This entry looks for the biaxial strain in the (001) plane at which Ta2O5 (Pmm2) has a minimum direct gap of 2.545 eV, within 0.010 eV. The runs use PBEsol in VASP. Only 0, +1, +2 and +3 % can be used as settings.

The first run, at +2 %, gives 2.461 eV. The value is below the target. A second run at +1 % is needed to find the direction. It gives 2.547 eV. The result meets the target within the tolerance. No further runs are needed.